The question is at which pressure the mean nearest-neighbour distance of Sr2HfTiO6 (P4/mmm) reaches 2.1263 Å, within 0.0020 Å. I answered it with PET-MAD-S 1.6 calculations in UPET. The setup allows runs at 0, 4, 8 and 12 GPa and at no other settings.

I started at 8 GPa, which gives 2.1125 Å. The value so far is too low. Since pressure usually brings the atoms closer together, the next run was 4 GPa, which gave 2.1271 Å. This lies within the tolerance of the target, which ends the search. Exactly 2.1263 Å would correspond to about 4.22 GPa, by interpolation between the runs.